One at a time, candidates from 12 crystals of two elements are calculated with PBE in the unnamed code, until one shows a density of 2.017 g/cm³ within 0.500 g/cm³. Already available for all candidates is the mean atomic mass, listed here:

| candidate | structure | mean atomic mass (u) |
|---|---|---|
| AlH6 | P4mm | 4.7 |
| MgO | zinc blende | 20.2 |
| Bi3F | Fm-3m | 161.5 |
| WSi4 | P3m1 | 59.2 |
| RbOs | P6/mmm | 137.8 |
| NbH8 | P6/mmm | 11.2 |
| ScS | rock salt | 38.5 |
| LiCl | P6_3mc | 21.2 |
| CrGa3 | Fm-3m | 65.3 |
| B5Br3 | Pm-3m | 36.7 |
| W2I | P6/mmm | 164.9 |
| LiTa3 | Cu3Au type | 137.4 |

In earlier results for crystals of two elements, mean atomic mass and density have mostly risen together, a higher mean atomic mass going with a higher density. This helps decide which candidate to try.

The first candidate is RbOs, with a density of 6.992 g/cm³.

Too high, so CrGa3 is tried next, with a lower mean atomic mass of 65.3 u. Its result is 6.275 g/cm³.

Since the value is too high, the search turns to a lower mean atomic mass, choosing AlH6 (4.7 u). It gives 0.587 g/cm³.

A straight line through the last two results puts the target at a mean atomic mass of about 19.9 u. Among the crystals left, MgO comes nearest, at 20.2 u, and gives 2.727 g/cm³.

A linear estimate places the target at a mean atomic mass of about 15.1 u. The nearest candidate still available is NbH8, with 11.2 u, and its result is 1.920 g/cm³.

This is the crystal the search was looking for, found after five runs.